## Searching crystals that contain calcium for a target Debye temperature

Target: a Debye temperature of 157.5 K, within 10.0 K. Candidates: 11 crystals that contain calcium. Method: PET-OMat-S in UPET, one crystal per run.

The mean nearest-neighbour distances of the candidates, known from earlier calculations, are as follows:

\begin{tabular}{lrr}
\hline
candidate & structure & mean nearest-neighbour distance (Å) \\
\hline
CaSnPbCl6 & P312 & 2.82 \\
CaTa2O6 & P4\_2/mnm & 2.03 \\
SrCaH4 & Pmn2\_1 & 2.36 \\
CaSiGe & R3m & 2.70 \\
Ca2CoWO6 & Fm-3m & 2.11 \\
CaSn3 & Cu3Au type & 3.38 \\
CaV4CuO12 & P-1 & 1.78 \\
CaCd & CsCl type & 3.34 \\
Ba2CaN2 & I4/mmm & 2.43 \\
CaPd4O8 & R-3m & 2.08 \\
Ca6SiGeN2 & Fm-3m & 2.61 \\
\hline
\end{tabular}

We rely on a trend seen earlier for crystals that contain calcium: where the mean nearest-neighbour distance is larger, the Debye temperature is mostly lower. This helps decide which candidate comes next. Run 1: Ba2CaN2, giving 231.6 K. To bring the value down toward the target, we try a larger mean nearest-neighbour distance. CaSiGe, at 2.70 Å, gives 403.9 K. The rule of thumb failed for CaSiGe, whose result moved away from the target. Mean nearest-neighbour distance is only part of the picture, and the search goes on. To bring the value down toward the target, we try a larger mean nearest-neighbour distance. CaCd, at 3.34 Å, gives 203.7 K. Since the value is too high, the next choice is CaSn3, whose mean nearest-neighbour distance of 3.38 Å is larger. It yields 164.3 K. This is close enough to the target, and the search among the candidates ends here after four runs.